Finding the biaxial strain in the (0001) plane that gives MoN (P6_3/mmc) a chosen in-plane stress

At what biaxial strain in the (0001) plane does the in-plane stress of MoN (P6_3/mmc) come to 6.5 GPa, within 2.0 GPa? I answered this with MACE-MPA-0 calculations in MACE. It should be said that runs could only be carried out at -2, -1, +1 and +2 %, and no intermediate settings were considered.

A first run was made at −1 %, and the result is −8.6 GPa. It is known that more stretching needs more tensile stress. As the result up to this point was too low, this pointed towards +2 %, which gave 14.1 GPa. A straight line through the last two runs reaches the target at about +1.0 %. The nearest available setting is +1 %, which gives 7.5 GPa. As this falls within the tolerance, no further runs were needed.